## Exercise: a search through crystals of space group C2/m that contain platinum for a chosen net spin moment per atom

We have 8 crystals of space group C2/m that contain platinum and want the one with a net spin moment per atom of 1.628 μB, allowing 0.020 μB. The net spin moment per atom is calculated with PBEsol in FLEUR MaX-R8.1 for one candidate at a time. The structures used here come from an earlier relaxation with PBE.

Earlier calculations give the density of states near the Fermi level of each candidate, listed in the table below.

```
candidate   DOS within 0.2 eV of the Fermi level (states/eV per atom)
Fe3Ni5Pt2                                                        1.14
MnFeNi4Pt2                                                       0.73
MnNi2Pt                                                          1.17
FeNi2Pt                                                          1.30
Fe2NiPt                                                          0.85
Fe4Co2NiPt                                                       0.89
Fe4NiPtIr2                                                       1.07
Fe4NiPd2Pt                                                       0.66
```

To choose the next candidate, we use a trend seen in earlier results for crystals of space group C2/m that contain platinum: those with a higher density of states near the Fermi level mostly have a smaller net spin moment per atom. The first candidate is FeNi2Pt, and its net spin moment per atom comes out as 1.123 μB. The value is too low, so we choose Fe2NiPt, which has a lower density of states near the Fermi level of 0.85 states/eV per atom. The calculation gives 1.626 μB. That is close enough to the target of 1.628 μB, so the search ends with this crystal after two runs.